PBE calculations in the unnamed code are used to find the pressure at which Ge2SnSe3 (C2/m) has a density of 5.848 g/cm³, to within 0.030 g/cm³. The available settings are 0, 1.5, 3 and 6 GPa, and no runs can be made at other values.

First run at 0 GPa: 5.671 g/cm³. The last result is too low, and pressure raises the density. The next run therefore uses 1.5 GPa and gives 5.831 g/cm³. This meets the target within the tolerance, and no further runs are needed.